Determination of the thickness of a film with (010) faces at which Ba3P4 (Fdd2) attains a prescribed mean nearest-neighbour distance

At which thickness of a film with (010) faces does the mean nearest-neighbour distance of Ba3P4 (Fdd2) come to 2.6283 Å, within 0.0010 Å? Calculations with r2SCAN, carried out in the unnamed plane-wave code, are used to answer this. The settings for which runs can be made are limited to 4.6, 9.2, 13.8 and 18.3 Å. Values between or beyond these cannot be calculated.

Starting at 18.3 Å, the calculation gives 2.6498 Å. The first run, at the extreme setting, gave a value that was too high, which leaves only one direction open. The run at 9.2 Å comes next and yields 2.6449 Å.

The direction was correct but the step was insufficient. At 4.6 Å, further along, the result is 2.6286 Å. The result agrees with the target of 2.6283 Å within the tolerance, so the search is complete after three runs.